## Which of the crystals that contain phosphorus has the wanted density

Goal: which of 10 crystals that contain phosphorus has a density of 3.808 g/cm³, within 0.100 g/cm³? Density calculated one candidate at a time, with MACE-MPA-0 in MACE 0.3.16. Mean atomic mass for all candidates, known beforehand:

| candidate | structure | mean atomic mass (u) |
|---|---|---|
| Ga3InSb2P2 | R3m | 78.68 |
| ZrP2S6 | Fdd2 | 38.39 |
| Al4B2As5P | Cm | 44.59 |
| Al5AsP2N2 | Cm | 29.98 |
| BPS3O | P1 | 25.66 |
| Al4As2PN | Pmm2 | 37.84 |
| Nb5P6 | P6_3/mcm | 59.12 |
| LaZn2PC | P4mm | 62.53 |
| Al2InBP4 | Cm | 37.94 |
| Ga6As3P2N | P3m1 | 59.92 |

Earlier results on crystals that contain phosphorus: mean atomic mass and density mostly rise together. A higher mean atomic mass usually means a higher density. This guides which candidate to try.

First candidate: Ga3InSb2P2. Density: 4.888 g/cm³. The value is too high. With a lower mean atomic mass of 62.53 u, LaZn2PC is next and gives 5.681 g/cm³. LaZn2PC moved away from the target, against the rule of thumb. So mean atomic mass is not all that counts. Search continues. Over target, so lower mean atomic mass next. Candidate ZrP2S6, mean atomic mass 38.39 u. Result: 2.241 g/cm³. From the last two results, a straight line points to a mean atomic mass of about 49.39 u. Ran Al4B2As5P (44.59 u): 3.764 g/cm³. So this crystal meets the target of 3.808 g/cm³. Search finished after four runs.